We looked for the strain along [001] under uniaxial stress that brings the transverse strain of ZrTa2 (I4/mmm) to -0.64 %, with a tolerance of 0.10 %, using PET-MAD-S 1.6 in UPET. The calculations could be done at -3, -1.5, +1.5 and +3 % only.

We started at -3 % and got 1.39 %.

Our current value is too high. From physics we expect that a crystal that is stretched in one direction usually shrinks across it. Following that, we chose +1.5 %, and it gave -0.64 %. That is within the tolerance, so the search stops here.